# Finding the biaxial strain in the (0001) plane that sets the volume per atom of BaCoO3 (P6_3/mmc)

For BaCoO3 (P6_3/mmc), the biaxial strain in the (0001) plane is changed until the volume per atom is 13.246 Å³, within 0.050 Å³. All runs are done with PBEsol in GPAW. Only the values -1, 0, +1 and +2 % can be sampled in the calculations.

A first run at −1 % yields 12.668 Å³. The last value was too low. It is known that stretching a crystal usually gives it more volume. This points to +1 % as the next setting. The run gave 13.113 Å³.

From a straight line through the last two points, the target lies at about +1.6 %. The run at +2 % gives 13.341 Å³. The results for +1 % and +2 % lie on either side of the target of 13.246 Å³. These settings are neighbours. Neither is within the tolerance, so no setting fits. The nearest result is 13.341 Å³, from +2 %. Between the two, a straight line reaches the target at about +1.6 %.

The table below lists all runs in the order in which they were made.

| strain (%) | volume per atom (Å³) |
|---|---|
| −1 | 12.668 |
| 1 | 13.113 |
| 2 | 13.341 |